Solving for thickness of a hydrogen-capped film with (110) faces at a prescribed band gap of SiGe (zinc blende)

Question: at which thickness of a hydrogen-capped film with (110) faces does the band gap of SiGe (zinc blende) reach 1.186 eV, within 0.050 eV? Answered by calculations with r2SCAN in GPAW. Runs can be made only at 3.9, 7.8, 11.7 and 15.7 Å.

Starting at 15.7 Å: 1.105 eV. Since the first run already sat at an end of the range and came out too low, every remaining candidate lies on one side of it. Next: 7.8 Å. Result: 1.484 eV.

Since the target falls between the results at 7.8 Å and 15.7 Å, the next run is at 11.7 Å, which lies between them. Result: 1.220 eV. The result lies within the tolerance around the target 1.186 eV. The search stops after three runs.